**Crystals that contain gold: selection by density**

Among 8 crystals that contain gold, one with a density of 4.048 g/cm³ (tolerance 0.200 g/cm³) is sought. Candidates are calculated one by one using PET-MAD-S 1.6 in UPET.

The known mean atomic mass of each candidate is listed below.

```
candidate	mean atomic mass (u)
TlAuSe2 (I-4m2)	139.82
Ba2AuP (Heusler)	125.65
LuZrAu3Pt (Cm)	175.36
La2AgAu4Pb (R-3m)	172.60
Au2P3 (C2/m)	97.37
LuAuGe (P6_3mc)	148.19
ZnCuAu (Imma)	108.63
Rb2GaAuCl6 (Fm-3m)	65.03
```

Earlier results for crystals that contain gold show that those with a higher mean atomic mass mostly have a higher density. This guides the choice of candidates.

1. Starting with ZnCuAu, the calculated density is 11.621 g/cm³.
2. The result is too high. Rb2GaAuCl6, with a lower mean atomic mass (65.03 u), follows and gives 4.104 g/cm³.

This crystal meets the target, and no further candidates need to be checked.